A sequence of runs with optB88-vdW in VASP 6.6.1 is carried out to identify the strain along [0001] under uniaxial stress at which the density of states near the Fermi level of Co3Ge2 (P-6m2) equals 0.88 states/eV per atom within 0.01 states/eV per atom. Prior to these calculations, the structures were relaxed with PBEsol. The settings considered here are restricted to -1.5, -0.75, 0, +0.75 and +1.5 %.

The first run, at −0.75 %, yields 0.86 states/eV per atom. The value is too low. To determine which way the setting should be changed, a further run is performed at −1.5 %, which gives 0.84 states/eV per atom. From a straight line through the two most recent results, the target is expected at about 0.00 %. The run is made at 0 %, the nearest available setting, and gives 0.88 states/eV per atom. The result is therefore sufficiently close to the target of 0.88 states/eV per atom, and no further runs were needed.

All runs described above are listed in the table below in the order in which they were performed.

```json
[
  {"strain (%)": -0.75, "DOS within 0.2 eV of the Fermi level (states/eV per atom)": 0.86},
  {"strain (%)": -1.5, "DOS within 0.2 eV of the Fermi level (states/eV per atom)": 0.84},
  {"strain (%)": 0, "DOS within 0.2 eV of the Fermi level (states/eV per atom)": 0.88}
]
```